### On the biaxial strain in the (001) plane required for a chosen mean nearest-neighbour distance in V2WO8 (Cmm2)

At which biaxial strain in the (001) plane does the mean nearest-neighbour distance of V2WO8 (Cmm2) come to 1.7519 Å, within 0.0009 Å? This question is addressed by r2SCAN calculations performed with VASP 6.6.1. The search is restricted to the discrete settings -1, -0.5, 0, +0.5 and +1 %.

The first calculation, at 0 %, gives 1.7423 Å.
The result to date is too low. It is established that stretching a crystal usually moves its atoms apart, so the search continues with +1 %, for which a value of 1.7516 Å is obtained.
The target of 1.7519 Å is reached at +1 %, where the value is 1.7516 Å. In total, two runs were needed.